Finding the biaxial strain in the (100) plane that gives Si5Ge3C4 (Pm) a chosen in-plane stress

Using r2SCAN in VASP, we search for the biaxial strain in the (100) plane at which the in-plane stress of Si5Ge3C4 (Pm) comes to 1.76 GPa, allowing a deviation of 0.30 GPa. The calculations cover only the settings -1.6, -0.8, +0.8 and +1.6 %.

At +1.6 %, the starting point, the calculation yields 3.13 GPa. So far the value is too high. Given that more stretching needs more tensile stress, the search turns to -0.8 %, where the calculation yields -1.80 GPa. A linear estimate from the last two runs places the target near +0.93 %. We run at +0.8 %, the closest available setting, and obtain 1.66 GPa. The result is close enough to the target of 1.76 GPa, so no further run is needed.